I looked for a minimum direct gap of 3.303 eV, within 0.100 eV, among 13 sheets that contain tin. Each candidate was calculated in turn, using LDA in CP2K. The table lists the mean nearest-neighbour distance of every candidate. These values come from earlier calculations.

```
candidate,form,mean nearest-neighbour distance (Å)
SnO2,single layer,2.079
SnS2,4 layers,2.555
GeSnSe4,single layer,2.573
ZrTiSn2Se8,single layer,2.579
SnF4,3 layers,1.929
ScSnSbS4,single layer,2.637
Sn2BiSb3Te8,single layer,3.020
ScSnSbSe4,single layer,2.755
HgSnS2,single layer,2.530
ScSnSbTe4,single layer,2.953
ZnSn3O4,3 layers,2.086
CdSn3O4,2 layers,2.159
ZnSnSe2,single layer,2.527
```

The choice follows a trend seen for sheets that contain tin: where the mean nearest-neighbour distance is larger, the minimum direct gap is mostly smaller.

1. The first candidate was SnS2. Its minimum direct gap came out at 1.631 eV.
2. That falls short. A crystal with a smaller mean nearest-neighbour distance should help, so I ran SnO2, whose mean nearest-neighbour distance is 2.079 Å. It gave 3.246 eV.

This one fits, so I stopped here.